The aim is to find the pressure at which Ga2S3 (Cc) has a minimum direct gap of 1.787 eV, within 0.020 eV. The runs were made with LDA in Quantum ESPRESSO. The crystal structures had been relaxed with r2SCAN before these calculations. For this question the available settings are 0, 2, 4 and 8 GPa. No other values can be computed.

The search starts at 8 GPa, with a result of 1.926 eV.

The first run used a setting at one end of the available range, and its result was too high. Only settings on one side of it remain, so the next run uses 2 GPa, which gives 1.702 eV.

The last two results, joined by a straight line, reach the target at about 4.3 GPa. A run at 4 GPa, the nearest setting, gives 1.784 eV.

This is within the tolerance of the target, so the search ends after three runs.